The task is to determine at which pressure the Fermi velocity of TiMo (R-3m) comes to 4.13 ×10⁵ m/s within 0.01 ×10⁵ m/s. Each run is a PBE calculation in Elk. Before these calculations, the structures were relaxed with r2SCAN, a different method. The setting cannot be varied freely here, because results can be obtained at 0, 1.5, 3 and 6 GPa and at no other values.

We begin at 0 GPa and obtain 4.10 ×10⁵ m/s.
The value from the first run, made at an extreme setting, is too low. Because no setting lies further out on that side, the search must turn toward the others, and the next run, with 1.5 GPa, gives 4.13 ×10⁵ m/s.
This is within the tolerance of the target, so the search ends here.